### Finding the strain along [1-100] under uniaxial stress that gives WMoSe2S2 (P-6m2) a chosen density

This section asks what strain along [1-100] under uniaxial stress brings the density of WMoSe2S2 (P-6m2) to 7.456 g/cm³. A tolerance of 0.005 g/cm³ applies, and the calculations use PBE+D3(BJ) in VASP 6.6.1. Calculations are available only at -1, -0.5, 0, +0.5 and +1 %.

The search begins at 0 %, which yields 7.505 g/cm³. The value so far is too high. It is known that stretching a crystal usually lowers its density. The next run therefore uses +0.5 %, which gives 7.481 g/cm³. A linear estimate from the last two results points to about +1.02 %. The closest setting that can be used is +1 %. It yields 7.456 g/cm³. This meets the target of 7.456 g/cm³ within the tolerance. Three runs were needed in total.